The question here is which thickness of a film with (110) faces brings the mean nearest-neighbour distance of Pt (fcc) to 2.6962 Å, within 0.0030 Å. I ran PBEsol in the unnamed code to find it. The available runs cover 4.2, 6.9, 9.7 and 12.5 Å and nothing in between.

My first calculation is at 4.2 Å. It gives 2.6366 Å. My first run used a setting at one end of the available range, and the value came out too low. That left only the settings on one side. I ran 9.7 Å next, and it gave 2.6728 Å.

Right direction, but not far enough. At 12.5 Å the result is 2.6950 Å. With 2.6950 Å at 12.5 Å, the target is met after three runs.